**Crystals that contain bromine: locating a target density**

The target is a density of 5.70 g/cm³, within 0.05 g/cm³, among 13 crystals that contain bromine. Each candidate is calculated in turn with PET-OMat-S+D3(BJ), using UPET.

The mean atomic mass of each candidate is already known:

| candidate | structure | mean atomic mass (u) |
|---|---|---|
| Cs2Ca2Br5Cl | I4/mmm | 78.1 |
| SnBr4 | P-43m | 87.7 |
| Rb2SnBr6 | Fm-3m | 85.5 |
| BaSbBr | Fdd2 | 113.0 |
| Mg2PbBr6 | R3m | 81.7 |
| Bi2I5Br | Cm | 141.5 |
| Rb2CaSnIBr5 | Pmmm | 85.6 |
| KAgBr2 | P4/mmm | 76.7 |
| Mg2AsBr | R3m | 50.9 |
| Cs4ZrHfIBr11 | Cm | 100.4 |
| SrPbAsBr | Pmm2 | 112.4 |
| Zn2PBr | P3m1 | 60.4 |
| Cs2GePbBr6 | Fm-3m | 102.5 |

Among crystals that contain bromine, a higher mean atomic mass has mostly gone with a higher density in earlier results, and the search uses this to choose. The search opens with KAgBr2, whose density comes out as 4.44 g/cm³. With the result too low, BaSbBr is chosen for its higher mean atomic mass of 113.0 u. It returns 4.92 g/cm³. The value is below the target. A candidate with a higher mean atomic mass, Bi2I5Br at 141.5 u, gives 5.67 g/cm³. The search ends here, since this crystal meets the target of 5.70 g/cm³.